In this part we want to find the biaxial strain in the (0001) plane at which the density of NiCl2 (R-3m) reaches 3.715 g/cm³, within 0.008 g/cm³. To answer this we ran calculations with PBE+D3(BJ) in VASP. The runs were limited to -3, -2, -1 and 0 %, so no other settings were available to us.

The run at 0 % comes out at 3.670 g/cm³. Our current value is too low. From physics we expect that stretching a crystal usually lowers its density. Following that, we chose -2 %, and it gave 3.771 g/cm³. Drawing a straight line through the last two results puts the target near -0.9 %, so we ran the closest available setting, -1 %, and got 3.720 g/cm³. That is within the tolerance, so the search stops here.